### The ionisation energy of films that contain zinc compared with a target value

Among 14 films that contain zinc, the question is which has an ionisation energy of 6.25 eV, within 0.10 eV. To answer it, candidates are calculated in turn with HSE06 in the unnamed code. Earlier calculations give the band gap for every candidate, as listed below.

\begin{tabular}{lrrr}
\hline
candidate & crystal structure & film & band gap (eV) \\
\hline
MgZn2P2(11-20) & P-3m1 & 5.9 Å & 1.3 \\
Ba2ZnAsN(010) & P2\_1/m & 4.1 Å & 1.3 \\
Zn2BeTeSe2(11-20) & P3m1 & 6.0 Å & 2.7 \\
ZnInAsSe(11-20) & R3m & 8.3 Å & 2.0 \\
ZnGaAgSe3(010) & Cm & 4.0 Å & 2.9 \\
ZnHgSe2(100) & Pna2\_1 & 3.6 Å & 2.3 \\
Zn4CdTe4Se(100) & Imm2 & 8.6 Å & 2.6 \\
Mg2Zn3TeSe4(11-20) & R3m & 4.1 Å & 3.4 \\
ZnSiO3(11-20) & R-3 & 7.1 Å & 4.7 \\
HgZnTe2(110) & I-42d & 6.7 Å & 1.9 \\
Sr2ZnBiP(010) & P2\_1/m & 8.9 Å & 1.3 \\
Zn3Hg2Se5(100) & Imm2 & 8.2 Å & 2.1 \\
TaZn2N3(100) & Cmc2\_1 & 4.9 Å & 3.2 \\
Mg2ZnSe2S(100) & Cmc2\_1 & 18.5 Å & 3.6 \\
\hline
\end{tabular}

To choose among the candidates, we use what earlier results for films that contain zinc show: a larger band gap mostly comes with a higher ionisation energy.

The first calculation, for Zn4CdTe4Se(100), gives an ionisation energy of 5.88 eV. The result falls short, and the next choice is Zn2BeTeSe2(11-20), whose band gap of 2.7 eV is larger. It yields 6.19 eV. With this result the search is complete, and this is the crystal that was looked for.